At what biaxial strain in the (0001) plane does the volume per atom of Na3Sb (P6_3/mmc) reach 29.71 Å³ within 0.08 Å³? Runs with PBEsol in the unnamed code settle this. Calculations are available only at -1.5, -0.75, 0, +0.75 and +1.5 %, so the answer must be chosen from these settings.

Starting at 0 % gives 28.88 Å³.

The value so far is too low. Since stretching a crystal usually gives it more volume, the next run uses +0.75 %, which gives 29.27 Å³.

A straight line through the last two runs reaches the target near +1.60 %. The nearest available setting, +1.5 %, gives 29.67 Å³.

This agrees with the target of 29.71 Å³ within the tolerance, so the search ends after three runs.